Locating the biaxial strain in its plane at which HfSn3S8 (single layer) attains a given mean nearest-neighbour distance

At which biaxial strain in its plane does the mean nearest-neighbour distance of HfSn3S8 (single layer) come to 2.6042 Å, to within 0.0010 Å? This question is addressed through PBE calculations carried out in Quantum ESPRESSO. It should be noted that results can be obtained only at -1, 0, +1 and +2 %.

The initial run was made at 0 % and produced 2.5856 Å.

The value obtained so far is too low. Since stretching a crystal usually moves its atoms apart, the next run was made at +2 %, which gives 2.6040 Å. The result is within the tolerance, so no further runs are required.